At what thickness of a film with (110) faces does the electron affinity of LiCl (rock salt) reach 1.227 eV, to within 0.005 eV? This question is addressed here by calculations with rSCAN in GPAW. Prior to these calculations, all structures were relaxed with PBEsol. The set of settings at which calculations were possible is limited to 5.4, 9, 12.6 and 16.1 Å.

A first run is made at 5.4 Å, giving 1.438 eV.

A value that is too high at an extreme setting leaves only one direction open. Accordingly, 9 Å was examined next, and it gave 1.271 eV.

The last step moved the value in the right direction but not far enough, so the next calculation goes further, to 12.6 Å. It gives 1.226 eV.

The result is therefore within the tolerance, and the search concludes.

The complete sequence of runs is given in the table that follows, beginning with the earliest.

| thickness (Å) | electron affinity (eV) |
|---|---|
| 5.4 | 1.438 |
| 9 | 1.271 |
| 12.6 | 1.226 |